Finding the strain along [100] under uniaxial stress that gives FeSO4 (Cmcm) a target band gap

We look for the strain along [100] under uniaxial stress at which FeSO4 (Cmcm) has a band gap of 3.490 eV, within 0.004 eV, using HSE03 calculations in VASP. The structures used here had first been relaxed with PBE. Calculations are available only at the following settings: -2.4, -1.2, 0 and +1.2 %.

The search begins at 0 %, with a result of 3.514 eV. Since the result is too high and one run cannot tell the direction, a second run follows at -2.4 %. It gives 3.567 eV. Drawing a straight line through the last two results puts the target near +1.1 %. At the nearest setting, +1.2 %, the result is 3.487 eV. That falls within the tolerance, which ends the search. It took three runs in total.